For H3C4S2NO (P-1), we look for the pressure that brings the minimum direct gap to 0.754 eV, allowing a tolerance of 0.030 eV. Each run is a calculation with r2SCAN+rVV10 in the unnamed code. It is worth stating the constraint explicitly: the only settings available for runs are 0, 1.5, 3 and 6 GPa.

A first run at 0 GPa yields 1.317 eV.

With the first run at one end of the range and its value too high, there is only one direction left to search. 1.5 GPa comes next and yields 1.136 eV.

From a linear estimate based on the last two runs, the target should lie near 4.7 GPa. The run at 6 GPa, as close as the settings allow, gives 0.770 eV.

The result is close enough to the target of 0.754 eV, and no further runs are needed.